# Finding the biaxial strain in the (001) plane that gives Si3Ge3N8 (Pm) the wanted in-plane stress

The task was to determine the biaxial strain in the (001) plane that brings the in-plane stress of Si3Ge3N8 (Pm) to 3.2 GPa within 0.6 GPa. I used PET-OMAD-S in UPET for this. Only the settings -1.6, -0.8, +0.8 and +1.6 % can be run, and no values in between.

The first run, at −0.8 %, gave −3.1 GPa. With the result too low, I relied on the fact that more stretching needs more tensile stress. That points towards +1.6 %, which gave 5.9 GPa. The last two runs, joined by a straight line, suggest about +0.88 %. At +0.8 %, the nearest setting available, the result was 3.0 GPa. With this result the target is met within the tolerance, after three runs.